### A hunt through crystals of space group F-43m that contain gold for a given density

We look among 10 crystals of space group F-43m that contain gold for a density of 7.79 g/cm³, within 0.30 g/cm³. The density is computed for a single candidate at a time, using PBE in VASP.

The table below gives the mean atomic mass of each candidate, which is known in advance.

| candidate | mean atomic mass (u) |
|---|---|
| AgAu2Sn | 155 |
| CoAuPtSn | 142 |
| Be5Au | 40 |
| InCu2Au | 110 |
| LaMgAlAu | 97 |
| CaLiAlAu | 68 |
| NiAu2Sn | 143 |
| AgAu2Pd | 152 |
| In2AuBi | 159 |
| Cu2AuBi | 133 |

Earlier results for crystals of space group F-43m that contain gold show a pattern. Those with a higher mean atomic mass mostly have a higher density. This guides the choice of the next candidate.

For AgAu2Pd, the first candidate, the density is 14.61 g/cm³. That is too high. So the next crystal should have a lower mean atomic mass. We pick CaLiAlAu, with 68 u. It gives 5.94 g/cm³. A linear estimate points to a mean atomic mass near 86 u. The nearest remaining candidate is LaMgAlAu, with 97 u. Its result is 6.93 g/cm³. Draw a straight line through the last two points. It reaches the target at a mean atomic mass of roughly 122 u. Cu2AuBi, at 133 u, is the closest match left. It gives 11.96 g/cm³. Fitting a straight line to the last two results gives a mean atomic mass of about 103 u. So InCu2Au is next, at 110 u. Its result is 11.28 g/cm³. The search has not found the crystal it was after. Its mean atomic mass should be between 97 u and 110 u, judging by the results so far and by the rule that steered the search. None of the candidates not yet tried lies there. The nearest result was for LaMgAlAu, at 6.93 g/cm³.